To find a crystal with a volume per atom of 11.39 Å³, within 0.60 Å³, candidates from a set of 10 crystals of space group P2/m are calculated one by one. The calculations use PET-OMat-S in UPET. Each candidate's mean atomic mass was available from the start and is listed below.

```
candidate     mean atomic mass (u)
Al2NiCu                       44.1
Nb7MoN8                       53.6
AlCu2Ag                       65.5
FeNi3                         58.0
YSc2InN4                      43.7
Ba2Mg3Zr2Co2                  72.0
MgZnPb6Te8                   147.1
NbCrC                         52.3
ScInSeS2                      60.6
ZnCd5O6                       60.3
```

Within crystals of space group P2/m, previous results show a link between the two properties: a higher mean atomic mass mostly means a larger volume per atom. The next candidate is chosen with this in mind.

The search starts with ZnCd5O6, whose volume per atom turns out to be 13.10 Å³.

Too high, so the next choice is Nb7MoN8, whose mean atomic mass is lower (53.6 u). The result is 10.98 Å³.

This is the crystal that was looked for, found after two runs.